### Finding the pressure that gives Al2InP3 (P3m1) a set maximum zone-centre phonon frequency without LO shift

Target: a maximum zone-centre phonon frequency without LO shift of 464.5 cm⁻¹ for Al2InP3 (P3m1), within 2.0 cm⁻¹. Calculations with PBE in VASP 6.6.1 search over pressure. The search is limited to runs at 0, 2, 4, 6 and 8 GPa.

The first run, at 0 GPa, gives 428.1 cm⁻¹. The first run sat at the edge of the settings and fell short. Only one side is left to try. 4 GPa comes next and yields 453.7 cm⁻¹. A straight line through the last two runs reaches the target at about 5.7 GPa. The nearest available setting, 6 GPa, gives 465.2 cm⁻¹. This is within tolerance. Result: 465.2 cm⁻¹ at 6 GPa, after three runs.

The table below lists each run in the order it was made.

```
pressure (GPa)  max. phonon at Γ, no LO shift (cm⁻¹)
0                                              428.1
4                                              453.7
6                                              465.2
```